## Biaxial strain in the (001) plane needed for a given minimum direct gap in ZrHfO4 (I4_1/a)

Which biaxial strain in the (001) plane gives ZrHfO4 (I4_1/a) a minimum direct gap of 6.282 eV, within 0.007 eV? Runs with HSE06@PBE in GPAW 26.7.0 settle it. Before these calculations, each structure was relaxed with PBEsol. Runs are possible only at the following settings: -1, -0.5, 0, +0.5 and +1 %.

At -1 % the result is 6.330 eV. Starting at the extreme setting left a value that is too high. Every remaining setting lies on one side. The next run uses -0.5 % and gives 6.304 eV.

By a straight line through the last two points, the target lies at about -0.08 %. 0 % is the nearest setting and gives 6.278 eV. The result lies within the tolerance, so no further run is needed.